This search looks for the biaxial strain in the (001) plane that gives TiVSi4 (F222) a density of 4.427 g/cm³, to within 0.020 g/cm³. Each run is a MACE-MPA-0 calculation in MACE. Calculations are available only at -3, -1.5, 0, +1.5 and +3 %.

The search starts at +3 %. This gives 4.215 g/cm³. So far the value was too low. The search moved to 0 % because stretching a crystal usually lowers its density. This run gave 4.420 g/cm³. This is within the tolerance, and the search ended.